Which strain along [11-20] under uniaxial stress gives Si6C (R3m) a mean nearest-neighbour distance of 2.1527 Å, within 0.0005 Å, is determined here by calculations with PBEsol in VASP. Runs could be performed at -2.25, -1.5, -0.75 and 0 % and at no other settings.

The first run, at 0 %, gives 2.1561 Å. Here the value was too high, and stretching a crystal usually moves its atoms apart. The next setting chosen on that basis was −1.5 %, giving 2.1491 Å.

By a linear estimate from the last two runs, the target lies at about −0.73 %. At −0.75 %, the nearest setting available, the value is 2.1526 Å. Since this is within the tolerance of the target value, the search was complete after three runs.